**Finding the biaxial strain in the (001) plane that gives Na2MgZnAs2 (P-4m2) a target maximum zone-centre phonon frequency without LO shift**

Goal: a maximum zone-centre phonon frequency without LO shift of 301.0 cm⁻¹ for Na2MgZnAs2 (P-4m2), within 1.0 cm⁻¹, by varying the biaxial strain in the (001) plane. All runs use PBEsol in Quantum ESPRESSO. Runs are possible only at -2, -1, 0, +1 and +2 %.

Starting at 0 %, the result is 305.4 cm⁻¹. To find the direction from a result that is too high, a second run is made at -2 %, giving 315.4 cm⁻¹. The linear estimate from the last two runs is about +0.9 %. The next run uses the nearest available setting, +1 %, and gives 300.5 cm⁻¹. With this result inside the tolerance, the search for 301.0 cm⁻¹ is complete.

All runs from the steps above are collected here in the order of execution.

| strain (%) | max. phonon at Γ, no LO shift (cm⁻¹) |
|---|---|
| 0 | 305.4 |
| -2 | 315.4 |
| 1 | 300.5 |